**Which of the sulfur interstitials reaches the wanted defect formation energy**

This section describes a search among 10 sulfur interstitials for a defect formation energy of 1.49 eV, within a tolerance of 0.05 eV. Each candidate was calculated in turn with PBE+D3(BJ) as implemented in GPAW. The following table lists the maximum shift of a host atom of each candidate, taken from earlier calculations.

```
candidate   crystal structure                            defect  max. shift of a host atom (Å)
Ga8Te2Se5S                 Pm  S interstitial, cell of 33 atoms                          1.238
PtSnS4                   P2/m  S interstitial, cell of 25 atoms                          1.377
GeSeS                    P3m1  S interstitial, cell of 25 atoms                          0.472
HfS2                   P6_3mc  S interstitial, cell of 25 atoms                          1.080
ZrSnSeS3                 P3m1  S interstitial, cell of 25 atoms                          1.050
HfSnSe2S2                P3m1  S interstitial, cell of 25 atoms                          1.052
ZrHfS4                  P-3m1  S interstitial, cell of 37 atoms                          1.038
Ga2In2SeS3               P3m1  S interstitial, cell of 33 atoms                          1.078
GaS                      R-3m  S interstitial, cell of 29 atoms                          1.216
Ga8Se5S3                   Cm  S interstitial, cell of 33 atoms                          0.810
```

Earlier results for sulfur interstitials show that those with a larger maximum shift of a host atom mostly have a higher defect formation energy. We use this to guide the choice of candidates. The search begins with the S interstitial in ZrSnSeS3. Its defect formation energy is 0.90 eV. This is below the target, so we turned to the S interstitial in Ga8Te2Se5S, whose maximum shift of a host atom of 1.238 Å is larger. Its result is 1.19 eV. From the last two results, a straight line suggests a maximum shift of a host atom of about 1.432 Å. The nearest candidate still available is the S interstitial in PtSnS4, with 1.377 Å, and its result is 1.90 eV. Taken together, the results so far and the rule that guided the search place the wanted crystal at a maximum shift of a host atom between 1.238 Å and 1.377 Å. None of the candidates not yet computed falls within this interval, so the search ends here. The closest result was obtained for the S interstitial in Ga8Te2Se5S, at 1.19 eV.